Among 12 crystals that contain sodium, we seek one with a maximum zone-centre phonon frequency without LO shift of 663.0 cm⁻¹ within 20.0 cm⁻¹. The maximum zone-centre phonon frequency without LO shift is calculated for one candidate at a time with PBEsol in SIESTA 5.4.2. The mean nearest-neighbour distance of each candidate, known from earlier calculations, is listed below.

| candidate | mean nearest-neighbour distance (Å) |
|---|---|
| NaTl3 (Cu3Au type) | 3.381 |
| NaPb (P4/mmm) | 3.389 |
| Na2SnO3 (Cmcm) | 2.090 |
| NaBi (P4/mmm) | 3.401 |
| Na2GePbS4 (C2/m) | 2.634 |
| Na2AgI3 (P-3m1) | 3.115 |
| NaGe3 (Cu3Au type) | 3.013 |
| NaAg2 (cubic Laves) | 2.937 |
| Na6Se2ClO8F (Fm-3m) | 2.001 |
| NaCSN (R3m) | 1.656 |
| Na2O (Pn-3m) | 2.162 |
| NaTaO2 (P6_3/mmc) | 2.187 |

As earlier results for crystals that contain sodium show, candidates whose mean nearest-neighbour distance is larger usually have a maximum zone-centre phonon frequency without LO shift that is lower. The search is steered by this trend.

1. The search starts with NaTl3, which gives 144.4 cm⁻¹.
2. With the result too low, Na2GePbS4 is selected for its smaller mean nearest-neighbour distance (2.634 Å). Its calculated value is 266.3 cm⁻¹.
3. This result is too low, so a crystal with a smaller mean nearest-neighbour distance is chosen next: Na2O, with a mean nearest-neighbour distance of 2.162 Å. It gives 438.5 cm⁻¹.
4. The value lies below the target. The next candidate, Na6Se2ClO8F, has a smaller mean nearest-neighbour distance of 2.001 Å and gives 776.2 cm⁻¹.
5. A linear estimate places the target at a mean nearest-neighbour distance of about 2.055 Å. Among the candidates still available, Na2SnO3 (2.090 Å) lies nearest and returns 667.1 cm⁻¹.

Its result meets the target of 663.0 cm⁻¹, so this is the crystal that was looked for.